# Which biaxial strain in the (001) plane gives Cs2LiSbI6 (Fm-3m) the wanted strain normal to the plane

Runs with r2SCAN in the unnamed code are used to locate the biaxial strain in the (001) plane at which the strain normal to the plane of Cs2LiSbI6 (Fm-3m) equals -0.6 %, within 0.1 %. Settings that can be run are limited to -1.5, -0.75, +0.75 and +1.5 %.

Starting at +1.5 %, the result is -1.2 %.
Current value: too low. Since a crystal that is stretched in a plane usually gets thinner across it, the next setting is +0.75 %. Result: -0.6 %.
The target was -0.6 %, and this result is within tolerance. Done.